To find the thickness of a film with (100) faces that gives NbVN2 (Imm2) a work function of 3.866 eV (within 0.009 eV), we ran a series of PBEsol calculations in VASP. For this question, the choice is limited to 4.3, 5.7, 7.1 and 8.5 Å, since those are the only settings at which runs are possible.

Run 1 is at 5.7 Å and yields 4.019 eV. Since the value is too high and one run says nothing about direction, we add a run at 4.3 Å, which yields 3.863 eV. This falls inside the tolerance, so no further runs are needed. In total the search took two runs.